# In search of the right share of Ni replaced by Pt: the maximum atomic spin moment of FeNi3 (Cu3Au type)

Using PBEsol in VASP, I looked for the share of Ni replaced by Pt at which the maximum atomic spin moment of FeNi3 (Cu3Au type) equals 3.103 μB to within 0.009 μB. Only the following settings could be computed: 0, 33.3, 66.7, 83.3 and 100 %.

I started at 83.3 % and got 3.126 μB.
The result is too high, and I do not yet know which way to turn. At 33.3 %, I get 2.971 μB.
33.3 % and 83.3 % lie on either side of the target, so 66.7 % is the natural next step. It gives 3.104 μB.
That is close enough to the target of 3.103 μB, so the search ends after three runs.
Interpolated between the runs, the point of exactly 3.103 μB comes at about 66.4 %.